# Selection by elastic constant C11 within crystals of two elements

A search was undertaken among 10 crystals of two elements for an elastic constant C11 of 263.3 GPa, within 10.0 GPa. Candidates are treated individually, with optB86b-vdW in VASP. The candidates and their volumes per atom, as known from earlier calculations, are summarised below.

```
candidate,volume per atom (Å³)
GaAs (zinc blende),23.219
SiC (zinc blende),10.459
LiAl (Fd-3m),16.060
Co2P (antifluorite),11.261
AlAs (zinc blende),23.259
Rh2Sb (antifluorite),18.042
Ga2Pt (antifluorite),17.677
InAs (zinc blende),28.987
GaN (zinc blende),11.547
NiSi2 (fluorite),13.336
```

The choice among the candidates draws on earlier results for crystals of two elements, in which those with a larger volume per atom mostly have a lower elastic constant C11.

The first candidate is AlAs, whose elastic constant C11 comes out as 105.1 GPa. Because the result is too low, a candidate with a smaller volume per atom followed, namely LiAl with 16.060 Å³. The calculated value is 70.5 GPa. The result for LiAl did not follow the rule of thumb and moved away from the target. The volume per atom is therefore not the sole determinant, and the search continues. As the value is too low, the search moved to a smaller volume per atom, taking SiC (10.459 Å³). The outcome was 383.7 GPa. The last two results, taken on a straight line, point to a volume per atom of approximately 12.612 Å³. This is best matched among the remaining crystals by NiSi2, with 13.336 Å³. The result was 182.0 GPa. Joining the last two results by a straight line gives a volume per atom of about 12.176 Å³ for the target. Among those left, GaN (11.547 Å³) is nearest, and its result was 262.2 GPa. As this agrees with the target of 263.3 GPa, the crystal in question is the one sought, found after five runs.